Finding the pressure that gives AlInCu2O4 (P-3m1) a chosen volume per atom

The question is which pressure brings the volume per atom of AlInCu2O4 (P-3m1) to 11.823 Å³, within 0.020 Å³. Runs with PBE in VASP are used to find it. Each calculation must use one of the settings 0, 1.5, 3 and 4.5 GPa. Settings outside this list are not available.

Starting at 0 GPa, the calculation returns 12.222 Å³. The last result was too high. The correction follows from the fact that pressure lowers the volume per atom. The next run was made at 3 GPa. This gave 11.951 Å³. The last two runs suggest, by a linear estimate, a setting of about 4.4 GPa. The closest available one is 4.5 GPa. It gives 11.827 Å³. This result lies within the tolerance, so the search ends here.